Using the unnamed code with PBE, we calculate the Young's modulus of 8 crystals of space group P-3m1 that contain gold one at a time until one comes within 2.0 GPa of 32.0 GPa. For reference, the following table lists the mean nearest-neighbour distance of each candidate, taken from earlier calculations.

| candidate | mean nearest-neighbour distance (Å) |
|---|---|
| AuRhSn2 | 2.7369 |
| AuPtSn2 | 2.7855 |
| CuAuSn2 | 2.7188 |
| ScGaAu2O4 | 2.0710 |
| ScGaAu2S4 | 2.3573 |
| InAuSn2 | 2.9227 |
| RbLi2Au3 | 2.8009 |
| Rb2LiAu3 | 3.1232 |

The choice is guided by earlier results for crystals of space group P-3m1 that contain gold: those whose mean nearest-neighbour distance is larger mostly have a Young's modulus that is lower. The search opens with ScGaAu2S4, and its Young's modulus is 56.3 GPa. Too high, so a larger mean nearest-neighbour distance is called for. The next choice is AuRhSn2, at 2.7369 Å, and it yields 89.7 GPa. The outcome for AuRhSn2 runs against the rule of thumb, so the mean nearest-neighbour distance cannot be all that matters. We proceed with the remaining candidates. Since the result is above the target, the next candidate should have a larger mean nearest-neighbour distance. We pick Rb2LiAu3 (3.1232 Å), which gives 20.6 GPa. Since the result is below the target, the next candidate should have a smaller mean nearest-neighbour distance. We pick InAuSn2 (2.9227 Å), which gives 31.4 GPa. That meets the target: InAuSn2 gives 31.4 GPa, after four runs in total.